The target is a volume per atom of 15.786 Å³ for LuCoRh (Imma), with an accepted deviation of 0.040 Å³. The required biaxial strain in the (001) plane is found from a series of PET-OMat-S calculations in UPET 0.3.1. No setting other than -3, -1.5, 0, +1.5 and +3 % can be used in a run.

The initial setting is -3 %, for which the calculation gives 15.574 Å³. The value obtained so far is too low. Since stretching a crystal usually gives it more volume, the next run is made with -1.5 %, which gives 15.761 Å³. The search is complete after two runs: the setting -1.5 % gives 15.761 Å³, which meets the target of 15.786 Å³.